Calculations with r2SCAN in the unnamed plane-wave code are used to find, among 11 crystals of space group Cmmm that contain ruthenium, a crystal with a density of states near the Fermi level of 0.222 states/eV per atom, within 0.020 states/eV per atom. The candidates are treated one at a time.

The mean nearest-neighbour distance of each candidate is known from earlier calculations and is listed in the following table.

| candidate | mean nearest-neighbour distance (Å) |
|---|---|
| Ta2CuRu | 2.747 |
| RuW | 2.618 |
| NbRu | 2.706 |
| TiRuO4 | 1.962 |
| Nb2CuRu | 2.752 |
| Al7Ru | 2.728 |
| Al3RhRu2 | 2.570 |
| Al3NiRu2 | 2.523 |
| IrRuO4 | 1.948 |
| Al3PtRu2 | 2.569 |
| CuRuMo2 | 2.671 |

As earlier results for crystals of space group Cmmm that contain ruthenium show, those with a larger mean nearest-neighbour distance mostly have a higher density of states near the Fermi level as well, and this relationship informs the order in which candidates are examined.

1. As the first candidate, Al7Ru is calculated, yielding a density of states near the Fermi level of 0.450 states/eV per atom.
2. To lower the result, a candidate with a smaller mean nearest-neighbour distance is selected, namely Al3NiRu2 (2.523 Å). It yields 0.234 states/eV per atom.

The result matches the target of 0.222 states/eV per atom within the tolerance, so this crystal is identified as the one sought.